# Choice of share of Ga replaced by Al for a target lattice parameter a in AgGaS2 (I-42d)

The share of Ga replaced by Al at which the lattice parameter a of AgGaS2 (I-42d) equals 7.998 Å, to within 0.002 Å, is found by calculations in UPET with PET-OMAD-S. Only the following settings are available for calculation: 0, 25, 50, 75 and 100 %.

First run: 100 %, result 7.957 Å.
The first run used a setting at one end of the range, and its value was too low. Only settings on one side remain, so the next run uses 75 %. It gives 7.968 Å.
Fitting a straight line to the last two runs gives roughly 7 %. The closest setting is 0 %, where the value is 7.998 Å.
This meets the target 7.998 Å within the tolerance. The search ends, having taken three runs.

For reference, the runs are tabulated here in the order in which they were carried out.

```
share replaced (%),a (Å)
100,7.957
75,7.968
0,7.998
```